### Finding the right pressure for the lattice parameter a of Al2NiRh (P4/mmm)

We looked for the pressure that brings the lattice parameter a of Al2NiRh (P4/mmm) to 2.939 Å, with a tolerance of 0.002 Å, using PBE in GPAW. The calculations could be done at 0, 1.5, 3, 4.5 and 6 GPa only.

At 0 GPa, the result is 2.967 Å. So far the value is too high. We know that pressure usually shortens the lattice parameters, so the next step was 3 GPa, which gave 2.951 Å.

Since the last step helped but did not reach the target, we continued to 4.5 GPa, which gives 2.944 Å. Following a straight line through the two latest points, the target should be at roughly 5.6 GPa. At 6 GPa, the closest setting available, we get 2.936 Å. In the end no setting worked. The settings 4.5 GPa and 6 GPa are neighbours, and 2.939 Å falls between their results, yet both miss the tolerance. The nearest is 6 GPa, giving 2.936 Å, and a linear interpolation puts the target at roughly 5.4 GPa.